### A screen of crystals of space group F-43m by heat capacity at 300 K

The target is a heat capacity at 300 K of 23.3 J/(K·mol of atoms), within 0.1 J/(K·mol of atoms). There are 10 crystals of space group F-43m to choose from. Candidates are calculated one by one, using PBEsol in VASP 6.6.1. The table lists the mean atomic mass of each candidate. These values are already known.

| candidate | mean atomic mass (u) |
|---|---|
| AlCu2Ru | 63.8 |
| Li2GaPt | 69.7 |
| Li2InRh | 57.9 |
| TaRuWMo | 140.5 |
| Na2AuSn | 90.4 |
| Li2InPd | 58.8 |
| TiAlCuPt | 83.4 |
| TiAlIrRu | 92.0 |
| TiAlAgIr | 93.7 |
| Li2PdSb | 60.5 |

The choice is guided by earlier results. In crystals of space group F-43m, the mean atomic mass and the heat capacity at 300 K mostly rise together. A higher mean atomic mass points to a higher heat capacity at 300 K. The first calculation is for TaRuWMo. It gives a heat capacity at 300 K of 24.5 J/(K·mol of atoms). That is too high. So the next crystal should have a lower mean atomic mass. The choice is TiAlAgIr, with a mean atomic mass of 93.7 u. It gives 24.3 J/(K·mol of atoms). The value is too high. The next crystal, AlCu2Ru, has a lower mean atomic mass: 63.8 u. It gives 23.6 J/(K·mol of atoms). This lies above the target. A lower mean atomic mass should help. Li2InRh is taken next, with a mean atomic mass of 57.9 u. The result is 22.7 J/(K·mol of atoms). A linear estimate points to a mean atomic mass of roughly 61.8 u. Of the remaining crystals, Li2PdSb is closest, with 60.5 u. The calculation gives 23.2 J/(K·mol of atoms). This crystal meets the target of 23.3 J/(K·mol of atoms). The search is complete.